**Biaxial strain in the (0001) plane as a control parameter for the mean nearest-neighbour distance of Ge7Sn (P3m1)**

This protocol describes a search for the biaxial strain in the (0001) plane at which the mean nearest-neighbour distance of Ge7Sn (P3m1) equals 2.4969 Å within 0.0010 Å. All runs use PBEsol in Quantum ESPRESSO. No settings other than 0, +1, +2 and +3 % can be used for a run.

We begin with 0 %, which yields 2.4838 Å. Known from physics: stretching a crystal usually moves its atoms apart. With the current value too low, the search moves to +1 % and obtains 2.4901 Å.

A straight line through the two latest points gives about +2.1 %. We run the nearest available setting, +2 %, and get 2.4971 Å. This lies within the tolerance around the target of 2.4969 Å, so the search ends after three runs.